## Selection of a crystal from crystals that contain bromine for a set minimum direct gap

The aim was to find which of 10 crystals that contain bromine had a minimum direct gap of 1.033 eV, within 0.070 eV. The minimum direct gap was calculated with PBE in GPAW for one candidate at a time.

The following table records the mean nearest-neighbour distance of the candidates, taken from calculations made earlier.

| candidate | mean nearest-neighbour distance (Å) |
|---|---|
| Ag2SeBr6 (Fm-3m) | 2.801 |
| In2CuSe3Br (P1) | 2.499 |
| Cs2SeBr6 (Fm-3m) | 2.909 |
| RbAgBr2 (P-3m1) | 3.095 |
| K4Br3Cl (Pm-3m) | 3.306 |
| Cs2CuAsBr6 (Fm-3m) | 2.926 |
| KHfPBr2 (P-6m2) | 2.749 |
| Cs2Sn2I3Br3 (Pmmm) | 3.263 |
| Cs2ScInBr6 (Fm-3m) | 3.013 |
| KZrPBr2 (P-6m2) | 2.763 |

The choice of candidates was guided by earlier results for crystals that contain bromine, in which the minimum direct gap was mostly larger where the mean nearest-neighbour distance was larger.

Starting with Cs2SeBr6, the calculation gave 2.105 eV.

The value lay above the target, so the search moved to a smaller mean nearest-neighbour distance. For KHfPBr2, with 2.749 Å, the calculation gave 1.065 eV.

With this result the search was complete, as the crystal met the target.